Calculations with PBEsol in VASP are used to find the strain along [010] under uniaxial stress at which SiSn (Cm) has a mean nearest-neighbour distance of 2.4802 Å, within 0.0005 Å. Only the settings -3, -2, -1 and 0 % are available for runs.

The search is started at -2 %, where 2.4769 Å is obtained. Because stretching a crystal usually moves its atoms apart, and the value so far is too low, the search was moved to 0 %. A value of 2.4841 Å was found. A straight line through the last two runs reaches the target at about -1.1 %. The nearest available setting, -1 %, gives 2.4805 Å. This lies within the tolerance of the target, and the search is stopped here.